The aim was to find which of 12 crystals that contain calcium had a bulk modulus of 107.34 GPa, within 4.00 GPa. The bulk modulus was calculated with MACE-MPA-0 in MACE 0.3.16 for one candidate at a time.

Previously calculated values of the mean nearest-neighbour distance for the candidates were as follows.

```
candidate,mean nearest-neighbour distance (Å)
Ca4SbPO (I4mm),2.5906
CaLa2SiO6 (R-3),1.9817
CaMgHfGe2 (Cmmm),2.7454
Ca3Cu8 (Im-3m),2.6301
CaOsS3 (I4/mcm),2.4882
Ca2ZnO3 (Immm),2.2654
CaLi6Cl8 (Fm-3m),2.6350
CaY2CrO6 (R-3),2.0449
CaSnO3 (R-3),2.1282
Ca4AlGa3Si4H4 (P3m1),2.0899
CaEu (WC type),3.9104
Sr3Ca5 (I4/mmm),4.0459
```

Earlier results for crystals that contain calcium showed that those with a larger mean nearest-neighbour distance mostly had a lower bulk modulus, and this guided the choice of candidates.

Ca4SbPO was calculated first, and its bulk modulus was found to be 47.07 GPa. To raise the result, a candidate with a smaller mean nearest-neighbour distance was selected, namely CaY2CrO6 (2.0449 Å). It gave 106.92 GPa. This crystal matched the target of 107.34 GPa, and the search ended after two runs.